Which of 8 sheets that contain hafnium has a band gap of 0.58 eV, within 0.05 eV? The band gap is calculated with PW91 in GPAW 26.7.0, one candidate at a time.

For each candidate, the mean nearest-neighbour distance was obtained in earlier calculations. The values are collected here.

| candidate | mean nearest-neighbour distance (Å) |
|---|---|
| ZrHf2Se6 | 2.69 |
| HfBiCl | 2.79 |
| HfTeSe | 2.77 |
| ZrHf2Se3S3 | 2.60 |
| HfS2 | 2.56 |
| HfSnSe3S | 2.63 |
| ZrHf2S6 | 2.56 |
| HfTe2 | 2.90 |

For sheets that contain hafnium, the mean nearest-neighbour distance and the band gap mostly move in opposite directions in earlier results, with a larger mean nearest-neighbour distance going with a smaller band gap. The choice below follows this.

Starting with HfTeSe, the result is 0.30 eV.

The result is too low, so the search moves to a smaller mean nearest-neighbour distance. For ZrHf2Se6, with 2.69 Å, the value is 0.58 eV.

That is within the tolerance, so this crystal is the answer, found after two runs.